We want the minimum direct gap of Al2O3 (R-3c) at 7.58 eV, within 0.04 eV, and need the biaxial strain in the (0001) plane that gets us there. Method: r2SCAN+D3(BJ), program: the unnamed code. The available settings are limited to -1.5, -0.75, 0, +0.75 and +1.5 %, and the answer must be sought among these.

The first run, at 0 %, gives 7.25 eV. That is too low, and one run doesn't show which way to go, so we tried -1.5 % next. It gives 7.57 eV. That is within the tolerance, so the search stops here after two runs.